### Choice of a crystal with a prescribed band gap from crystals that contain sodium

I searched 10 crystals that contain sodium for a band gap of 2.07 eV within 0.08 eV. The band gap of each candidate was computed individually with PBE+D3 in CP2K 2026.2.

For each candidate, the formation energy was already available from earlier calculations. These values are as follows.

| candidate | structure | formation energy (eV/atom) |
|---|---|---|
| Na2Li2SeS3 | P3m1 | -0.9533 |
| Na2O | antifluorite | -1.2869 |
| K2NaAlAs2 | Ibam | -0.6281 |
| NaAlHg2As2 | Ibam | -0.2007 |
| Na5PH2 | P4/mmm | -0.1410 |
| KNaAgI3 | Pmm2 | -1.1874 |
| NaLaS2 | I4_1/amd | -2.0164 |
| Na7LiSe4 | P-43m | -1.0745 |
| Na3HI2 | P4/mmm | -0.9706 |
| NaAgCl2 | R-3m | -1.2499 |

In earlier results for crystals that contain sodium, those with a higher formation energy mostly had a smaller band gap. I relied on this when choosing the next candidate.

I began with NaAgCl2, which gave 2.43 eV. The value was too high. Na7LiSe4 has a higher formation energy (-1.0745 eV/atom) and gave 2.06 eV. This crystal is the one that was sought, and the search ended after two runs.